Let us find the uniaxial strain along x at which WS2 (P6_3/mmc) reaches a minimum direct gap of 1.88 eV, to within 0.01 eV. We try settings one at a time, calculating each with the unnamed plane-wave code at the PBEsol level. Keep in mind that results can be obtained for 0, +0.6, +1.2, +1.8, +2.4 and +3 % only, so those are the settings we can check.

As a starting point we take 0 %, which gives 1.92 eV. We began at one end of the range and got a value above the target. The search can only continue in one direction now. Trying +1.2 % gives 1.84 eV. From the last two results, a straight line suggests about +0.60 %. So we try +0.6 %, the nearest available setting. The result is 1.88 eV. That is within the tolerance of the target, so no further runs are needed.

The table below lists every run described above, in the order in which it was made.

```
strain (%)  minimum direct gap (eV)
0                              1.92
1.2                            1.84
0.6                            1.88
```